Objective: a density of 7.600 g/cm³ ± 0.020 g/cm³ for TaSiC2 (P3m1), reached by adjusting the biaxial strain in the (0001) plane. Method: PBE, run in GPAW. Calculations are restricted to the settings 0, +1.5, +3 and +4.5 %.

Run 1 at 0 %: 7.757 g/cm³. Status: the value is too high. It is known that stretching a crystal usually lowers its density. Setting +1.5 % lies on the side this indicates, and its result is 7.596 g/cm³. This agrees with the target within tolerance, which ends the search.